The aim is the pressure at which MnNi (Amm2) has a maximum atomic spin moment of 3.24 μB, within 0.02 μB. Runs with r2SCAN+rVV10 in VASP 6.6.1 are used to find it. Before these calculations, all structures had been relaxed with PBEsol. Runs are available only at 0, 5, 10 and 15 GPa.

At 15 GPa, the first result is 2.82 μB. An end-of-range setting was used first. Its value was too low, and only one direction was left open. The next run, at 10 GPa, gave 2.95 μB.

A straight line through the last two runs reaches the target at about −1.2 GPa. The nearest available setting, 0 GPa, gives 3.24 μB. This is within the tolerance. The search ends after three runs.